**Finding a crystal of a chosen mean nearest-neighbour distance among crystals of space group R3m**

The 10 candidates are crystals of space group R3m, and the aim is a mean nearest-neighbour distance of 2.3197 Å within 0.0200 Å. Calculations use vdW-DF-cx in SIESTA 5.4.2, one candidate per run.

For guidance, the already known mean atomic mass of every candidate is tabulated below.

```
candidate	mean atomic mass (u)
Be3HgTe2S2	68.4
AlAuSe2	95.5
ZnHgTeSe	118.1
AlAgSe2	73.2
Be3CdTe2S2	57.3
AlCuSe2	62.1
ZnBe3Te2S2	51.5
GeSb2Te3Se	111.1
InAuSe2	117.4
MgHgTeSe	107.9
```

Among crystals of space group R3m, a higher mean atomic mass has mostly gone with a larger mean nearest-neighbour distance in earlier results. The choice is guided by this. The first candidate is GeSb2Te3Se, with a mean nearest-neighbour distance of 2.9567 Å. Above target, so the next candidate has a lower mean atomic mass: Be3CdTe2S2 at 57.3 u, giving 2.3112 Å. This crystal is the one sought, and the search ends.